The question here is which pressure gives HC4NCl (P-1) a band gap of 1.357 eV, to within 0.020 eV. Calculations with rev-vdW-DF2, run in VASP 6.6.1, are used to answer it. Structural relaxation was not part of these runs. It had been done before, with HSE06+D3. The possible settings for a run are limited to 0, 2, 4 and 6 GPa, so the answer has to be found among these values.

A first calculation at 0 GPa returns 1.660 eV. The value obtained at the extreme setting used first is too high. This leaves only the settings on one side to be examined, beginning with 2 GPa, for which the calculation gives 1.517 eV. Assuming a straight-line dependence through the last two runs, the target would be met at about 4.2 GPa. At 4 GPa, the nearest available setting, the result is 1.422 eV. A straight line through the last two runs reaches the target at about 5.4 GPa. The nearest available setting is 6 GPa, which gives 1.346 eV. That is within the tolerance, and no further run is needed.